### Search among crystals that contain strontium for a specified density

For 9 crystals that contain strontium, the task is to find one whose density equals 3.40 g/cm³ within 0.30 g/cm³, by calculating the density of single candidates in SIESTA 5.4.2 with LDA. The candidates and their previously known mean atomic masses are as follows.

| candidate | structure | mean atomic mass (u) |
|---|---|---|
| SrCN2 | R-3m | 31.9 |
| SrGa2Au3 | P6/mmm | 136.3 |
| SrI2 | fluorite | 113.8 |
| Sr2ScTaO6 | P4/mmm | 49.7 |
| SrCu2O2 | I4_1/amd | 49.3 |
| BaSrHf2O6 | Imm2 | 67.8 |
| BaSr3Cl8 | Pm-3m | 57.0 |
| Sr2HfSnO6 | C2/m | 56.8 |
| SrHfBi6 | P4/mmm | 190.0 |

The choice of candidates is guided by earlier results for crystals that contain strontium, in which a higher mean atomic mass mostly goes with a higher density.

The search begins with BaSrHf2O6, giving 8.30 g/cm³.

To bring the value down, the search moved to a lower mean atomic mass: SrCN2, with 31.9 u, gave 3.24 g/cm³.

The search concludes with SrCN2, for which 3.24 g/cm³ is obtained, within tolerance of the target.